## Finding the strain along [001] under uniaxial stress that gives MgO (P4_2/mnm) the band gap we want

Our task is to find the strain along [001] under uniaxial stress at which MgO (P4_2/mnm) has a band gap of 3.43 eV, within 0.01 eV. We shall do this by running PBE calculations in GPAW. Runs are possible at -2, -1, 0, +1 and +2 %, and at no other settings in between or beyond these.

Starting at 0 %, we obtain 3.39 eV.

Too low, then. One run alone does not show the direction, so we also run at +1 %, which gives 3.36 eV.

If we draw a straight line through the last two results, it meets the target at roughly -1.3 %. We therefore run at -1 %, the closest available setting, and get 3.42 eV.

That falls within the tolerance, and the search is complete.